At which biaxial strain in the (11-20) plane does the density of Nb5N6 (P6_3/mcm) reach 7.184 g/cm³, within 0.030 g/cm³? I ran PET-OMat-S calculations in UPET to find out. The settings we could run are -1.5, 0, +1.5 and +3 %. Nothing in between was computed.

Run 1 at 0 % comes out at 7.269 g/cm³. The value so far is too high. Since stretching a crystal usually lowers its density, the next run goes to +1.5 %, which gives 7.136 g/cm³. The target of 7.184 g/cm³ lies between the results for 0 % and +1.5 %, which are neighbouring settings, but neither result is within the tolerance. The closest is +1.5 %, with 7.136 g/cm³. A straight line between the two results reaches the target at about +1.0 %.